The question is which of 10 crystals that contain aluminium has an effective hole mass of 0.20 mₑ, within 0.04 mₑ. The effective hole mass is calculated with PBEsol in VASP, one candidate at a time. Here is the band gap for each candidate, taken from earlier calculations:

| candidate | band gap (eV) |
|---|---|
| KAlSe2 (C2/c) | 2.645 |
| YAl2Ga2InN6 (P1) | 1.887 |
| Sc5Al2InN8 (Cmm2) | 0.903 |
| YScAl2O6 (R32) | 4.060 |
| Al2Ga9InN12 (Cm) | 1.971 |
| Al3GaIn2SbAs5 (Cm) | 0.492 |
| AlGa2In5P8 (Pm) | 0.859 |
| AlGaHgS4 (I-4) | 1.790 |
| Al2Ga2InP5 (R3m) | 1.142 |
| YAlO3 (P6_3/mmc) | 3.605 |

To pick the next candidate, it helps that earlier results for crystals that contain aluminium show the effective hole mass mostly rising with the band gap: a larger band gap tends to mean a larger effective hole mass. For KAlSe2, the first candidate, the calculation gives 1.05 mₑ. Since the result is above the target, I picked Al3GaIn2SbAs5, with a smaller band gap of 0.492 eV, and got 0.11 mₑ. From a linear estimate, the target should be near a band gap of 0.698 eV. Among the remaining crystals, AlGa2In5P8 (0.859 eV) is closest and gives 0.17 mₑ. It falls within the tolerance, so the crystal has been found.